# The density of crystals of space group Cmc2_1 that contain sulfur and the search for a given value

The question was which of 11 crystals of space group Cmc2_1 that contain sulfur has a density of 3.33 g/cm³, within 0.10 g/cm³. The density had to be calculated with MACE-MPA-0 in MACE for one candidate at a time.

The known values of mean atomic mass for the candidates are these:

| candidate | mean atomic mass (u) |
|---|---|
| K3SbS4 | 46 |
| Mg2CdSeS2 | 51 |
| Ti2SN2 | 31 |
| Zn2CdS3 | 57 |
| Ag2GeS3 | 64 |
| Mg3Se2S | 44 |
| Mg2CdSe2S | 59 |
| Zn3SO2 | 43 |
| Cd3Se2S | 88 |
| Na2GeS3 | 36 |
| Zn3Se2S | 64 |

Among crystals of space group Cmc2_1 that contain sulfur, a higher mean atomic mass has mostly gone together with a higher density in earlier results, and this guided the search.

1. I began with Mg3Se2S, whose density came out as 2.81 g/cm³.
2. This value is too low. A higher mean atomic mass was called for, so I chose Zn2CdS3, at 57 u, which gave 4.27 g/cm³.
3. A linear estimate from the last two results gives a mean atomic mass of about 49 u. The closest remaining candidate is Mg2CdSeS2, with 51 u, which gave 3.30 g/cm³.

The target is met by Mg2CdSeS2, at 3.30 g/cm³, after three runs in all.